## LaCuSeO (P4/nmm): volume per atom as controlled by biaxial strain in the (001) plane

Using MACE-MPA-0+D3(BJ) in MACE, the biaxial strain in the (001) plane was adjusted from run to run to bring the volume per atom of LaCuSeO (P4/nmm) to 17.504 Å³, within 0.020 Å³. The available settings are limited to -2.4, -1.6, -0.8 and 0 %.

A first calculation at 0 % returns 17.581 Å³.

It is known that stretching a crystal usually gives it more volume. As the value at this point was too high, −0.8 % was chosen next and returned 17.492 Å³.

This meets the target within the tolerance, and the search finished after two runs.

By interpolation, the value of exactly 17.504 Å³ corresponds to roughly −0.692 %.